### Adjusting pressure to reach a set minimum direct gap for Al4In3As4P3 (R3m)

For Al4In3As4P3 (R3m), the pressure giving a minimum direct gap of 1.07 eV within 0.01 eV is sought by calculation (PBEsol, VASP). Runs can be set up at 0, 1.5, 3 and 4.5 GPa. Intermediate settings are not possible.

The first calculation, at 0 GPa, yields 0.80 eV. The starting setting was the end of the available range, and its value was too low. The search can move in one direction only. Next: 3 GPa, giving 0.99 eV. From a linear estimate through the last two points, the target lies at about 4.3 GPa. The nearest setting available is 4.5 GPa, which gives 1.07 eV. The target was 1.07 eV, and this result is within tolerance. Done.